### Finding the pressure at which Fe3Pt (Cu3Au type) reaches a target lattice parameter a

We look for the pressure that brings the lattice parameter a of Fe3Pt (Cu3Au type) to 3.7578 Å (tolerance 0.0040 Å), using RPBE in GPAW. Runs are possible only at 0, 3, 6, 9 and 12 GPa.

The first try uses 9 GPa and yields 3.7188 Å. The current result is too low. It is known that pressure usually shortens the lattice parameters. This points to 6 GPa, which gives 3.7377 Å. By a straight line through the two latest runs, the target falls at about 2.8 GPa. The closest setting, 3 GPa, yields 3.7587 Å. The result is close enough to the target of 3.7578 Å. The search stops here.